We look for the biaxial strain in the (001) plane at which MnCr2O4 (spinel) has a strain normal to the plane of 2.50 %. A deviation of up to 0.20 % is accepted. The calculations use PBEsol in the unnamed plane-wave code. The available settings are limited to -2, -1, +1 and +2 %.

At +2 %, the first run gives -2.45 %. At this point the value is too low. The relevant fact is that a crystal that is stretched in a plane usually gets thinner across it. This points to +1 % as the next setting. The run gives -1.22 %. By a linear estimate, the target lies at about -2.0 %. We take the nearest available setting, -2 %. The result is 2.40 %. The result lies within the tolerance. The search took three runs in total.